**Finding the strain along [001] under uniaxial stress that gives ScAuSn (half-Heusler) the wanted volume per atom**

So here's the problem: for ScAuSn (half-Heusler), what strain along [001] under uniaxial stress gives a volume per atom of 23.171 Å³, to within 0.020 Å³? We'll work it out with PBE calculations in GPAW 26.7.0. We can only run the calculation at a fixed set of settings, namely -1.5, 0, +1.5 and +3 %.

Starting at 0 %, the result is 22.952 Å³. The value so far is too low. We know that stretching a crystal usually gives it more volume, so the next setting should lie on the side that corrects this. That points to +3 %, which gives 23.177 Å³. That is within the tolerance, so the search ends here, after two runs. If we interpolate between the runs, exactly 23.171 Å³ would come at about +2.92 %.